The task is to find out at which biaxial strain in the (10-10) plane the strain normal to the plane of InBAsP (P3m1) equals -1.039 %, within 0.100 %, using calculations with LDA in GPAW 26.7.0. The available settings are -1.6, -0.8, +0.8 and +1.6 %, and runs can only be done at these values.

The calculation at -0.8 % comes first and gives 0.597 %. Our result is too high, so we need to move the setting. We know that a crystal that is stretched in a plane usually gets thinner across it. That points us to +1.6 %, which gives -1.076 %. This is close enough to -1.039 %: +1.6 % gives -1.076 %. In total, we made two runs.